Question: which of the 11 films with (110) faces has an ionisation energy of 4.96 eV, within 0.20 eV? The ionisation energy is calculated with HSE06@PBE in GPAW, one candidate at a time. The geometries used here come from a relaxation with PBE. Band gap of the candidates, from earlier calculations:

| candidate | crystal structure | film | band gap (eV) |
|---|---|---|---|
| Ba3ZnP2S(110) | P4/mmm | 9.9 Å | 1.2 |
| Pb2SeS(110) | P4mm | 9.2 Å | 1.4 |
| TaAlO4(110) | I4_1md | 6.9 Å | 5.4 |
| SiC(110) | zinc blende | 15.5 Å, H-capped | 2.6 |
| PbTe(110) | rock salt | 13.9 Å | 1.3 |
| RbNaICl(110) | P4mm | 12.9 Å | 4.8 |
| GeO2(110) | rutile | 9.5 Å | 2.8 |
| NaC(110) | I4_1/acd | 4.8 Å | 4.8 |
| SiS2(110) | I-42d | 14.0 Å | 3.6 |
| ZnGeP2(110) | I-42d | 3.9 Å | 2.0 |
| ZnBeO2(110) | I-42d | 9.1 Å | 4.4 |

Among films with (110) faces, a larger band gap has mostly gone with a higher ionisation energy in earlier results. The choice of candidate follows this trend.

For SiS2(110), the first candidate, the ionisation energy is 7.54 eV.

Since the last result is too high, the next candidate has a smaller band gap: PbTe(110), at 1.3 eV, giving 5.06 eV.

5.06 eV for PbTe(110) is within the tolerance. Search finished after two runs.